**MgTe (wurtzite): control of the density by variation of the biaxial strain in the (0001) plane**

The biaxial strain in the (0001) plane at which the density of MgTe (wurtzite) reaches 3.68 g/cm³, within 0.01 g/cm³, is determined from calculations with PBEsol in SIESTA. The set of settings for which runs are possible is limited to -1, 0, +1 and +2 %.

The first calculation, at 0 %, gives 3.71 g/cm³. Because stretching a crystal usually lowers its density, and the current value is too high, the search was moved to +1 %. There, 3.68 g/cm³ was obtained. Since the deviation from 3.68 g/cm³ is within the tolerance, this setting was accepted and the search was terminated after two runs.